Crystals of four elements with a given volume per atom

Which of 14 crystals of four elements has a volume per atom of 17.05 Å³, within 0.70 Å³? The volume per atom is calculated with PBE in VASP, one candidate at a time. Candidates listed with their known mean atomic mass:

<table>
<tr><th>candidate</th><th>structure</th><th>mean atomic mass (u)</th></tr>
<tr><td>MgCu2SnTe4</td><td>I-4</td><td>97.6</td></tr>
<tr><td>Zr2TiTaSi4</td><td>Pmm2</td><td>65.5</td></tr>
<tr><td>CaNiSO</td><td>Pmmm</td><td>36.7</td></tr>
<tr><td>LiLaTiO4</td><td>P4/nmm</td><td>36.8</td></tr>
<tr><td>Li6SbPTe8</td><td>Amm2</td><td>75.9</td></tr>
<tr><td>Co3NiPdPt</td><td>Pmm2</td><td>89.5</td></tr>
<tr><td>Sr2AlIn2Pb</td><td>P3m1</td><td>106.5</td></tr>
<tr><td>CaCdGeSe3</td><td>P-6</td><td>77.0</td></tr>
<tr><td>CsPbI2Cl</td><td>Pmmm</td><td>125.9</td></tr>
<tr><td>CoPdSiGe</td><td>Pmn2_1</td><td>66.5</td></tr>
<tr><td>GaIn3SbAs3</td><td>R3m</td><td>95.1</td></tr>
<tr><td>NaLaHf2Se6</td><td>Amm2</td><td>99.3</td></tr>
<tr><td>B4Sb2AsP</td><td>Pm</td><td>49.1</td></tr>
<tr><td>Cr2BiSbO6</td><td>R3</td><td>53.1</td></tr>
</table>

In earlier results for crystals of four elements, those whose mean atomic mass is higher mostly have a larger volume per atom. The selection follows this rule, restricted to crystals of four elements.

1. The first candidate is Li6SbPTe8, with a volume per atom of 29.27 Å³.
2. The result exceeds the target. Next is B4Sb2AsP, whose mean atomic mass is lower at 49.1 u, and it gives 15.44 Å³.
3. The last two results, joined by a straight line, point to a mean atomic mass of about 52.2 u. Of the remaining crystals, Cr2BiSbO6 (53.1 u) is nearest, with 12.84 Å³.
4. Cr2BiSbO6 goes against the expected trend and lands further from the target. The mean atomic mass alone does not decide, and the search goes on. The next candidate, Zr2TiTaSi4, has a higher mean atomic mass of 65.5 u and gives 16.67 Å³.

The value lies within the tolerance, so this crystal is the answer to the search.